Among 9 point defects in crystals that contain silicon, a crystal with a maximum gap near the Fermi level of 4.66 eV, within 0.07 eV, is sought. Candidates are calculated one after the other with r2SCANh in the unnamed plane-wave code. The following table lists the distance to the site's neighbours of the candidates, taken from earlier calculations.

| candidate | crystal structure | defect | mean distance to neighbours (Å) |
|---|---|---|---|
| WSi2 | P6_222 | Ge-doped, cell of 27 atoms | 2.637 |
| ZnAg2SiO4 | Pc | Cd-doped, cell of 32 atoms | 2.151 |
| Si2N2O | Cmc2_1 | W-doped, cell of 60 atoms | 1.941 |
| ZnCu2SiSe4 | Pmn2_1 | 25% Cd | 2.636 |
| Si3N4 | P6_3/m | 8.33% Nb | 1.962 |
| SiO2 | I-42d | 6.25% Li | 1.827 |
| SiC | zinc blende | S-doped, cell of 54 atoms | 2.197 |
| BaSi2 | Pnma | 6.25% Cl | 3.154 |
| Sr3SiO | Pnma | S-doped, cell of 40 atoms | 2.800 |

Earlier results for point defects in crystals that contain silicon show that those with a larger distance to the site's neighbours mostly have a smaller maximum gap near the Fermi level. This trend is used to guide the choice of candidates. A first calculation was made for S-doped Sr3SiO, giving 1.17 eV. The value is too low. The search moves to a smaller distance to the site's neighbours. For SiO2 with 6.25% Li, with 1.827 Å, the result is 4.62 eV. This crystal is therefore taken to be the one sought, and the search is concluded after two runs.